For Ge2PbC (P3m1), the biaxial strain in the (0001) plane is varied until the density lies within 0.030 g/cm³ of 7.814 g/cm³. The density at each setting is calculated with rev-vdW-DF2 in VASP. Runs are available only at -3, -2, -1 and 0 %.

We begin at 0 % and obtain 7.518 g/cm³. Because stretching a crystal usually lowers its density, a value that is too low calls for a move toward −2 %. That run gives 7.730 g/cm³.

The last two results, joined by a straight line, point to about −2.8 %. We run the nearest available setting, −3 %, and obtain 7.870 g/cm³. Between the adjacent settings −3 % and −2 % the result crosses 7.814 g/cm³, yet neither run is within the tolerance. Of the two, −3 % is closer, giving 7.870 g/cm³. A linear estimate puts the crossing at about −2.6 %.